**The density of InAg3 (Cu3Au type) as a function of share of Ag replaced by Cd**

Using PBEsol in VASP 6.6.1, I searched for the share of Ag replaced by Cd that brings the density of InAg3 (Cu3Au type) to 9.5 g/cm³, within 0.1 g/cm³. The settings are limited to 0, 16.7, 50, 83.3 and 100 %, so any run has to use one of them.

The search began at 16.7 %, with a result of 10.0 g/cm³. The value is too high, and one run alone does not show the direction. A second run at 83.3 % gave 8.8 g/cm³. Following a straight line through the last two runs leads to about 44 %. The nearest available setting, 50 %, gave 9.5 g/cm³. Since this lies within the tolerance, no further runs were needed. The search took three runs in total.